Finding the right pressure for a chosen lattice parameter b in Si2SnO6 (C222)

Calculations with SevenNet-l3i5, run in SevenNet, are used here to find the pressure that brings the lattice parameter b of Si2SnO6 (C222) to 9.190 Å within 0.040 Å. Here the choice is restricted: a run can be set up at 0, 2.5, 5 and 7.5 GPa, but nowhere else.

At 2.5 GPa, the starting point, the result is 9.438 Å.
The result so far is too high, and physics points the way: pressure usually shortens the lattice parameters. Moving accordingly to 7.5 GPa gives 8.802 Å.
By a linear estimate from the last two runs, the target lies near 4.4 GPa. The run at 5 GPa, the nearest setting available, gives 9.187 Å.
That meets the target within the tolerance, so no further runs are needed.